The aim here is to find the share of Nb replaced by Ta at which NbP (I4_1md) has a longitudinal speed of sound of 6.9 km/s, to within 0.1 km/s, using PET-MAD-S 1.6 in UPET. The calculations are limited to a fixed set of settings, namely 0, 25, 50, 75 and 100 %.

The search begins at 25 %, with a result of 6.3 km/s. Since the result is too low and the direction is not yet known, a second run at 50 % is needed. It yields 5.9 km/s. The result went in the wrong direction. A run at 0 %, on the other side, gives 6.8 km/s. This is close enough to the target of 6.9 km/s, within the tolerance, and the search ends after three runs.